Surface energy across films that contain iron: locating a match

Here 14 films that contain iron are searched for a surface energy of 2.26 J/m², within 0.02 J/m². MEAM runs in LAMMPS take them one after another.

Known from earlier calculations, the mean nearest-neighbour distance values of the candidates are as follows.

| candidate | crystal structure | film | mean nearest-neighbour distance (Å) |
|---|---|---|---|
| Fe3Co(010) | Cmmm | 4.0 Å | 2.40 |
| FePt(10-10) | R-3m | 4.7 Å | 2.55 |
| FeCo4(001) | Immm | 12.6 Å | 2.44 |
| Fe3Ni(110) | Fm-3m | 6.0 Å | 2.44 |
| FeCo2Ni2(110) | I4/mmm | 7.0 Å | 2.44 |
| MnFe2Co(010) | Imm2 | 4.0 Å | 2.46 |
| Mn2FeNi(110) | P4/mmm | 4.0 Å | 2.49 |
| Fe2Co(010) | Fmmm | 9.9 Å | 2.43 |
| FeCoNi2(110) | Pmm2 | 6.1 Å | 2.46 |
| FeCoNi(100) | C2/m | 6.0 Å | 2.46 |
| MnFe2Ni9(0001) | P-3m1 | 12.1 Å | 2.48 |
| FeNi(010) | P4/mmm | 3.6 Å | 2.43 |
| FePd(10-10) | R-3m | 4.6 Å | 2.56 |
| Fe3Co2Ni(110) | P4/mmm | 8.1 Å | 2.43 |

Among films that contain iron, those with a larger mean nearest-neighbour distance mostly have a lower surface energy, according to earlier results. The choice follows that.

To begin, MnFe2Co(010) was calculated. It gives 2.05 J/m².

Too low. A crystal with a smaller mean nearest-neighbour distance comes next: Fe2Co(010), at 2.43 Å. It gives 2.27 J/m².

This is the crystal that was looked for.